Control of the strain normal to the plane of AlNi (CsCl type) by the biaxial strain in the (111) plane

For AlNi (CsCl type), we search for the biaxial strain in the (111) plane that gives a strain normal to the plane of −0.506 %, within 0.050 %, using PET-MAD-S 1.6 as implemented in UPET 0.3.1. We compute this quantity only at -1.5, -0.75, +0.75 and +1.5 %.

At −0.75 %, the calculation yields 0.265 %.

With the current value too high, we turn to +0.75 %, because a crystal that is stretched in a plane usually gets thinner across it. This run yields −0.262 %.

From a linear estimate, the target lies at about +1.44 %. The nearest setting we can use is +1.5 %, and it yields −0.487 %.

This result lies within the tolerance, and the search ends.